## Which biaxial strain in the (010) plane gives the band gap we want for Si2N2O (Cmc2_1)

The question for this entry: at which biaxial strain in the (010) plane does the band gap of Si2N2O (Cmc2_1) reach 5.4 eV, within 0.1 eV? We answer it with PBE calculations in Quantum ESPRESSO 7.5. Runs are possible only at -3, -1.5, 0, +1.5 and +3 %.

The first run, at 0 %, gives 4.9 eV.

We are below the target and do not yet know which way to move. So the next run is at +3 %, which gives 4.4 eV.

Fitting a straight line to the last two runs gives an estimate of about −3.0 %. We take −3 %, as close as we can get, and obtain 5.4 eV.

That is within the tolerance, so the search ends here.